Question: at which biaxial strain in the (0001) plane does the volume per atom of Ge7C (P3m1) reach 20.45 Å³, within 0.05 Å³? We answer this with PET-MAD-S 1.6 calculations in UPET 0.3.1. Only the settings -1.6, -0.8, 0, +0.8 and +1.6 % are available for runs.

We start at 0 %. The result is 20.08 Å³.

The last result is too low. The relevant physics is that stretching a crystal usually gives it more volume. +0.8 % lies on the side this suggests. Its result is 20.35 Å³.

We moved in the right direction but fell short. So we go on to +1.6 %. The result is 20.62 Å³.

+0.8 % and +1.6 % are neighbours among the available settings. Their results bracket the target of 20.45 Å³. Neither result is close enough. The better of the two is +0.8 %, which gives 20.35 Å³. On a straight line between them, the target would sit at about +1.10 %.